Finding a given electron affinity among films with (11-20) faces that contain oxygen

Candidates: 11 films with (11-20) faces that contain oxygen. Target electron affinity 5.602 eV ± 0.070 eV. One calculation per candidate, LDA, SIESTA. Crystal structures were relaxed with PBEsol before these calculations. Known values of band gap from previous calculations, per candidate:

| candidate | crystal structure | film | band gap (eV) |
|---|---|---|---|
| AlGaO3(11-20) | R3c | 4.9 Å | 1.99 |
| AlGaHgO4(11-20) | R3m | 7.8 Å | 1.24 |
| ZnCdO2(11-20) | P3m1 | 10.1 Å | 0.75 |
| ScGaO3(11-20) | R3c | 7.7 Å | 2.81 |
| TaNbAg2O6(11-20) | R-3 | 10.9 Å | 1.71 |
| MgGaInO4(11-20) | R3m | 8.4 Å | 1.75 |
| LiNbO3(11-20) | R3c | 10.3 Å | 3.00 |
| InGaZnO4(11-20) | R3m | 6.6 Å | 1.65 |
| ScZnGaO4(11-20) | R3m | 4.9 Å | 2.58 |
| YAlO3(11-20) | R-3c | 7.9 Å | 3.98 |
| ZrZnO3(11-20) | R3c | 5.3 Å | 3.04 |

The choice of candidates relies on earlier results for films with (11-20) faces that contain oxygen, in which a larger band gap has mostly come with a smaller electron affinity.

First candidate: LiNbO3(11-20). Electron affinity: 4.160 eV.

This is too low, so the next candidate has a smaller band gap: AlGaHgO4(11-20), with 1.24 eV. It gives 5.590 eV.

Accepted as the crystal looked for. Total: two runs.